The search here runs through 8 films with (11-20) faces, looking for an ionisation energy of 4.49 eV within 0.06 eV. Each candidate is calculated in turn with PBE, using GPAW. The table below lists the band gap of each candidate, taken from earlier calculations.

```
candidate	crystal structure	film	band gap (eV)
GeTe(11-20)	R3m	10.6 Å	0.67
SiGe(11-20)	R-3m	4.0 Å, H-capped	2.07
BaCd2P2(11-20)	P-3m1	6.7 Å	0.51
LuYO3(11-20)	P3m1	5.5 Å	2.15
GaInSb2(11-20)	R3m	4.5 Å	1.02
LiMgH3(11-20)	R3c	7.4 Å	2.98
AlInAs2(11-20)	R3m	6.3 Å	0.48
Tl3ICl2(11-20)	P-6m2	9.2 Å	2.56
```

Guided by earlier results for films with (11-20) faces, the search relies on the finding that those with a larger band gap mostly show a higher ionisation energy. The search starts with LuYO3(11-20), which gives 3.91 eV. Below the target, then. Next in line is LiMgH3(11-20), chosen for its larger band gap of 2.98 eV, and it gives 5.36 eV. Joining the last two results with a straight line points to a band gap of roughly 2.48 eV. That makes Tl3ICl2(11-20), with 2.56 eV, the next choice. It returns 5.31 eV. In the end, no crystal turned up. Between 2.15 eV and 2.56 eV is where the band gap of the sought crystal ought to fall, according to both the rule behind the search and the values obtained so far, but every candidate not yet tried lies outside that band. The best near miss was LuYO3(11-20), at 3.91 eV.